The task: find which of 9 crystals of space group F-43m reaches a band gap of 6.649 eV, within 0.200 eV, calculating one candidate at a time with HSE06@PBE in GPAW. The crystal structures come from an earlier relaxation with PBEsol. Each candidate comes with a known mean atomic mass, listed below.

```
candidate,mean atomic mass (u)
CsNaGeCl6,49
BaCaHfSnO6,57
BaSrZrSnO6,53
HfSn5N8,63
CsNaGeBr6,79
MgZnGa4O8,35
CaSO4,23
SrZrHfPbO6,66
CsNaGeF6,38
```

In earlier results for crystals of space group F-43m, mean atomic mass and band gap mostly move in opposite directions, a higher mean atomic mass coming with lower values of band gap. The next candidate is chosen accordingly.

1. For CsNaGeCl6, the first candidate, the band gap is 2.798 eV.
2. Too low. Moving to a lower mean atomic mass, the next candidate is MgZnGa4O8 (35 u), which yields 4.606 eV.
3. That is too low, so a crystal with a lower mean atomic mass comes next: CaSO4, with 23 u. It gives 6.683 eV.

This crystal is the one looked for, found after three runs.